Selecting among crystals that contain titanium by density of states near the Fermi level

The search covers 13 crystals that contain titanium, looking for a density of states near the Fermi level of 1.01 states/eV per atom with a tolerance of 0.03 states/eV per atom. Each candidate is calculated separately with r2SCAN in VASP. The following table collects the volume per atom of each candidate from earlier calculations.

```
candidate,structure,volume per atom (Å³)
TiCu2Mo,P4mm,13.932
Sr2Ti2P2OF2,I4/mmm,17.065
Ti2Al5Ag,P2,16.252
Hf2Ti2NbC5,Imm2,11.313
ZrTi2,P-6m2,18.941
Ti4ZnPbN2,P-6m2,14.069
TiNbMoSi6,P2,13.939
ZrTi2CN2,P3m1,10.655
ZrTi2MoGe4,C2/m,17.828
HfTiSiC,R3m,14.312
ZrTi2MoC4,P2/m,10.871
HfTi4C2N3,R3m,10.240
TiNb2CoCu6,P4mm,13.184
```

Earlier results show a trend among crystals that contain titanium: the volume per atom and the density of states near the Fermi level mostly rise together, so a larger volume per atom points to a higher density of states near the Fermi level. The candidates are chosen accordingly.

Calculation starts with Ti4ZnPbN2, whose density of states near the Fermi level comes out at 0.57 states/eV per atom.

Since the result falls short of the target, the next choice is ZrTi2, whose volume per atom of 18.941 Å³ is larger. It yields 1.04 states/eV per atom.

This is the crystal sought, and the search ends.